Here the biaxial strain in the (001) plane is varied until the calculated volume per atom of Al5AuW2 (P4/mmm) lies within 0.020 Å³ of 15.829 Å³. All runs use PBE in GPAW 26.7.0. Calculations are limited to a fixed set of settings, namely 0, +0.5, +1 and +1.5 %.

A first calculation at 0 % yields 15.723 Å³. The value obtained so far is too low. Because stretching a crystal usually gives it more volume, the search moves to +0.5 %, which gives 15.835 Å³. This result lies within the tolerance around the target of 15.829 Å³, so the search stops here after two runs. Interpolation between the runs gives about +0.473 % as the setting for exactly 15.829 Å³.